To find where the band gap of WMoTeS3 (P3m1) equals 0.50 eV within 0.01 eV, we vary the biaxial strain in the (0001) plane and calculate each setting with LDA in PySCF 2.15.1. Before these calculations, the crystal structures are relaxed with PBE+D3(BJ). We compute this quantity only at -3, -1.5, 0 and +1.5 %.

The first run, at 0 %, gives 0.44 eV. The value falls short of the target. Since one run does not reveal the direction, we calculate a second point at +1.5 % and obtain 0.28 eV.

Going to the other side, to -1.5 %, gives 0.47 eV, as the previous step moved the wrong way. This moves toward the target without reaching it. A further step to -3 % gives 0.51 eV. This result lies within the tolerance, and the search ends.